The task is to find the biaxial strain in the (0001) plane at which NbCrSiC (R3m) has a net spin moment per atom of 0.101 μB, to within 0.005 μB. Calculations with PBEsol, run in VASP, are used for this. Only the settings -2.4, -1.6, -0.8 and 0 % can be computed.

At −1.6 %, the starting point, the result is 0.054 μB.

The result falls short of the target, but from one run alone the direction of change is unknown. A second run at 0 % gives 0.101 μB.

This meets the target of 0.101 μB within the tolerance. The search is complete.